I looked for a longitudinal speed of sound of 5.23 km/s, within 0.10 km/s, among 13 crystals of space group P4/mmm. Each candidate was calculated in turn, using PET-OMat-S in UPET. Here is the mean nearest-neighbour distance of each candidate from earlier calculations.

| candidate | mean nearest-neighbour distance (Å) |
|---|---|
| Mn2Fe5Co3 | 2.45 |
| ZrTiPb2O6 | 2.18 |
| InAuPd2 | 2.86 |
| Cs2SnPbCl6 | 3.06 |
| Ta2AlCu | 2.78 |
| CsYZr2O6 | 2.23 |
| MoTeO6 | 1.90 |
| Ti2AuPt | 2.80 |
| CaCdSn2 | 3.33 |
| Al5Co4Ru | 2.49 |
| LuPtSn2 | 3.11 |
| Zr2ZnPd | 2.90 |
| Mn3FeNi4 | 2.51 |

Earlier results for crystals of space group P4/mmm show that those with a larger mean nearest-neighbour distance mostly have a lower longitudinal speed of sound. I used that to pick the next candidate.

The first run was for MoTeO6. It gave a longitudinal speed of sound of 8.63 km/s.

That is too high, so I picked a crystal with a larger mean nearest-neighbour distance: Ta2AlCu, at 2.78 Å. It gave 4.54 km/s.

The last two results, on a straight line, call for a mean nearest-neighbour distance near 2.63 Å. Among the remaining crystals, Mn3FeNi4 is closest with 2.51 Å. Its result was 5.28 km/s.

That matches 5.23 km/s within the tolerance. This is the one. It took three runs.